Runs with MACE-MPA-0+D3(BJ) in MACE determine at which biaxial strain in the (010) plane the volume per atom of GaAl3N4 (Pm) equals 10.840 Å³, within 0.030 Å³. The search is limited to the settings -2, -1, 0, +1 and +2 %.

At 0 %, the first calculation yields 10.694 Å³. Because stretching a crystal usually gives it more volume, a result that is too low points to +1 % as the next setting. That run gives 10.845 Å³. This lies within the tolerance of the target, so the search ends here. Interpolated between the runs, exactly 10.840 Å³ lies at roughly +0.97 %.